Among 13 crystals that contain magnesium, we seek one with an elastic constant C12 of 33.7 GPa ± 3.0 GPa, computing candidates in turn with MACE-MPA-0 using MACE.

The formation energy of each candidate is known from earlier calculations, as listed below.

| candidate | formation energy (eV/atom) |
|---|---|
| MgHfN2 (P3m1) | -1.426 |
| Mg2Ga3InO8 (R-3m) | -2.199 |
| Li2MgSi2O6 (R-3) | -2.499 |
| BaCaMg2O4 (P4/mmm) | -2.520 |
| MgAl3GaCdO8 (R3m) | -2.629 |
| BaMgS2 (R-3m) | -1.616 |
| LuMgZn2 (Heusler) | -0.308 |
| MgZnSe2 (P6_3mc) | -0.981 |
| MgZn2CdTe4 (P3m1) | -0.582 |
| MgTe (wurtzite) | -0.907 |
| MgZn5O6 (P3m1) | -1.771 |
| MgZnNiAu (P4/mmm) | -0.280 |
| Mg3ZnGe2O8 (R-3m) | -2.276 |

The choice is guided by earlier results for crystals that contain magnesium: those with a higher formation energy mostly have a lower elastic constant C12.

The calculation begins with MgHfN2 and yields 122.0 GPa. To lower the result, the next candidate has a higher formation energy: MgZnNiAu at -0.280 eV/atom, yielding 33.0 GPa. This crystal is the one sought, and the search ends.